### Worked solution: matching the Fermi velocity of VW (Cmmm) by choice of biaxial strain in the (001) plane

Here I determine the biaxial strain in the (001) plane at which VW (Cmmm) reaches a Fermi velocity of 5.16 ×10⁵ m/s, within 0.03 ×10⁵ m/s, by calculation with PBE in Quantum ESPRESSO 7.5. Only the following settings can be computed: -4.5, -3, -1.5 and 0 %.

I start at 0 %, which gives 4.88 ×10⁵ m/s. Starting from the extreme setting gave a value that is too low, so I move inward to −1.5 %. The result is 4.91 ×10⁵ m/s.

Still not far enough. I move on to −3 % and obtain 5.15 ×10⁵ m/s. With this I have met the target of 5.16 ×10⁵ m/s after three runs.